# Targeting a given change in volume per atom within point defects in crystals that contain nitrogen

Among 11 point defects in crystals that contain nitrogen, a crystal with a change in volume per atom of -3.0 %, within 0.2 %, was sought. The change in volume per atom was calculated for one candidate at a time with r2SCAN in VASP. The candidates and their distances to the site's neighbours, as obtained in earlier calculations, are as follows.

```
candidate   crystal structure                      defect  mean distance to neighbours (Å)
YSc2N3                 P4/mmm                    16.7% Se                             2.65
ZrHf4N5                  I4/m                    6.67% Cl                             2.52
ZrNb2CN2                 Immm  Hf-doped, cell of 30 atoms                             2.24
SiC2N4                  Pn-3m  Ge-doped, cell of 56 atoms                             1.62
ZrHfCN                    R3m                       25% O                             2.36
TaN                 NiAs type   P-doped, cell of 36 atoms                             2.34
GaAlN2                   P3m1                    16.7% Si                             1.86
ZrTi3Nb2N6             P4/mmm                     16.7% C                             2.16
Ga2PN                    P3m1   S-doped, cell of 32 atoms                             2.41
Al3InN4                 P-43m  Sn-doped, cell of 32 atoms                             2.07
ZrHf6N7                  C2/m                    7.14% Cl                             2.55
```

The choice of candidates relied on earlier results for point defects in crystals that contain nitrogen, in which the change in volume per atom is mostly larger where the distance to the site's neighbours is larger. Starting with YSc2N3 with 16.7% Se, the change in volume per atom comes out as 14.2 %. Since the value exceeds the target, Ge-doped SiC2N4 was taken next because of its smaller distance to the site's neighbours of 1.62 Å. The result is -3.0 %. This crystal meets the criterion, and the search stops here.